PBEsol calculations in VASP 6.6.1 are run one candidate at a time to find which of 10 crystals that contain oxygen has a transverse speed of sound of 4.571 km/s, within 0.100 km/s.

For the candidates, earlier calculations provide the volume per atom listed here.

| candidate | structure | volume per atom (Å³) |
|---|---|---|
| RbBrO3 | R3m | 17.6 |
| HfNbNO3 | P2_1 | 11.0 |
| Ti2N2O | Cc | 10.3 |
| HfTiW2O8 | Cmmm | 11.3 |
| KAuO2 | P2_1/c | 16.0 |
| Li4SiO4 | Cmcm | 9.0 |
| Sr2TaGaO6 | Fm-3m | 12.3 |
| K3TaO8 | I-42m | 15.0 |
| Ba2ZrPbO6 | P4/mmm | 15.2 |
| Ba2CdWO6 | Fm-3m | 14.5 |

In earlier results for crystals that contain oxygen, crystals with a larger volume per atom mostly show a lower transverse speed of sound, and the candidates are chosen accordingly.

1. Starting with Li4SiO4, the transverse speed of sound comes out as 4.766 km/s.
2. HfNbNO3 follows, as its volume per atom of 11.0 Å³ is larger and the last result was too high. The result is 3.651 km/s.
3. A straight line through the last two results puts the target at a volume per atom of about 9.3 Å³. Of those left, Ti2N2O comes nearest (10.3 Å³), and it gives 4.635 km/s.

The search is complete, since this crystal's result is within the tolerance.